Which of 11 crystals of space group P-4m2 has a Young's modulus of 110 GPa, within 7 GPa? The Young's modulus is calculated for one candidate at a time, with PBEsol in Quantum ESPRESSO. From earlier calculations, we already have the mean nearest-neighbour distance for each candidate:

| candidate | mean nearest-neighbour distance (Å) |
|---|---|
| Be2TeSe | 2.30 |
| Al2CS | 2.07 |
| MgHgTe2 | 2.80 |
| ScGa5N6 | 1.97 |
| Al4AsP3 | 2.38 |
| ZnCdTe2 | 2.68 |
| InAlN2 | 1.97 |
| Li2ZnCdAs2 | 2.61 |
| ScAl5N6 | 1.92 |
| ScIn5N6 | 2.14 |
| Ga3BP2N2 | 1.99 |

Among crystals of space group P-4m2, a larger mean nearest-neighbour distance mostly goes with a lower Young's modulus. Earlier results show this. We use it to pick the next candidate.

The first candidate is MgHgTe2. Its Young's modulus comes out at 34 GPa. Too low. We move to a smaller mean nearest-neighbour distance and pick Al4AsP3 (2.38 Å). The result is 113 GPa. It meets the tolerance. This crystal is the answer, found after two runs.